### Crystals that contain aluminium: a search by band gap

In this exercise I search 9 crystals that contain aluminium for a band gap of 2.64 eV, within 0.06 eV, calculating one candidate at a time with evGW@r2SCAN in VASP. All calculations start from structures relaxed with another method, PBEsol. The mean atomic mass is known for all candidates. The table below shows it.

```
candidate   structure  mean atomic mass (u)
AlAgS2          I-42d                 49.74
AlAgO2          I-42d                 41.71
AlGaHgSe2        C2/m                 91.05
AlGaAsP          Pmm2                 50.65
Al2Ag2SO3          C2                 43.72
Al2HgSe2         R-3m                 82.50
YAl2InN4         P3m1                 39.21
Al3In2As4P       Imm2                 64.12
Al2Ag2S3O          C2                 47.74
```

I choose the candidates using a trend from earlier results: among crystals that contain aluminium, the band gap is mostly smaller where the mean atomic mass is higher.

I begin the search with AlGaAsP and obtain 2.03 eV. This is too low, so I take a crystal with a lower mean atomic mass next: YAl2InN4, whose mean atomic mass is 39.21 u. It gives 2.66 eV. This is the crystal I was after, which ends the search.